The strain along [001] under uniaxial stress at which W2Mo3 (C2/m) reaches a given volume per atom

The runs below search for the strain along [001] under uniaxial stress that gives W2Mo3 (C2/m) a volume per atom of 15.439 Å³, allowing 0.007 Å³ either way. They were done with PET-OMAD-S in UPET 0.3.1. The data set contains runs for -1, 0, +1 and +2 %, and for no other settings.

At +2 %, the first calculation gives 15.585 Å³.

We know that stretching a crystal usually gives it more volume. With the value so far too high, the next run is placed at 0 %. It gives 15.490 Å³.

From a straight line through the last two points, the target lies at about -1.1 %. The run at -1 %, which is closest to that, gives 15.443 Å³.

The result is within the tolerance, so the search stops here.